The question addressed here is which strain along [001] under uniaxial stress brings the mean nearest-neighbour distance of HfSeS (P2_1/m) to 2.544 Å, to within 0.001 Å, and it is answered by a series of LDA calculations with GPAW. Within the present set of calculations, the setting can take only the values -1.6, -0.8, 0, +0.8 and +1.6 %, and values in between are not accessible.

A first calculation at 0 % gives a value of 2.546 Å. As the current result is too high and stretching a crystal usually moves its atoms apart, the search continues on the side this indicates, with -1.6 %. That run gives 2.540 Å.

A linear estimate based on the two latest runs puts the target near -0.53 %. Running at -0.8 %, the nearest available setting, we obtain 2.543 Å. With this value inside the tolerance, the search is complete after three runs.